Exercise: which of 15 crystals of two elements has a bulk modulus of 169.99 GPa, within 8.00 GPa? The bulk modulus is calculated with r2SCAN in the unnamed plane-wave code, one candidate at a time.

We already know the mean nearest-neighbour distance of every candidate from earlier calculations. The values are as follows.

```
candidate,structure,mean nearest-neighbour distance (Å)
ZrAl3,Cu3Au type,2.8884
HfN,rock salt,2.2627
SiGe,NiAs type,2.6135
Nb4W5,P-3m1,2.7452
ThRu2,cubic Laves,2.8544
AuBi,NiAs type,2.8995
ZnO,zinc blende,1.9713
ScIn3,Cu3Au type,3.1763
VCu3,P4/mmm,2.5065
Si3Sn,C2/m,2.4114
IrAs3,Im-3,2.4545
ScN,P6_3/mmc,2.1435
CrN,I4/mmm,2.0676
PdSe2,Pa-3,2.4657
Si3N4,I-43d,1.7436
```

Earlier results for crystals of two elements show that those with a larger mean nearest-neighbour distance mostly have a lower bulk modulus. We use this to choose the next candidate.

We start with CrN. The result is 270.09 GPa. The value is above the target. The next candidate should have a larger mean nearest-neighbour distance. We take VCu3, whose mean nearest-neighbour distance is 2.5065 Å. The result is 173.11 GPa. So this is the crystal we wanted. The search took two runs.